The question considered here is the pressure at which MgCd2S3 (P6_3mc) attains a lattice parameter c of 19.70 Å, with a tolerance of 0.03 Å. Calculations with PBE, carried out in VASP, are used to answer it. Calculations are available only at 0, 1.5, 3, 4.5 and 6 GPa.

At 0 GPa, the starting point, the calculation gives 20.18 Å. Pressure usually shortens the lattice parameters, as is known. As the value so far is too high, the search continues with 1.5 GPa, which produces 20.01 Å.

A straight line through the last two runs reaches the target at about 4.2 GPa. The nearest available setting lies at 4.5 GPa, where the result is 19.71 Å. The result meets the target of 19.70 Å within the tolerance, so the search stops after three runs.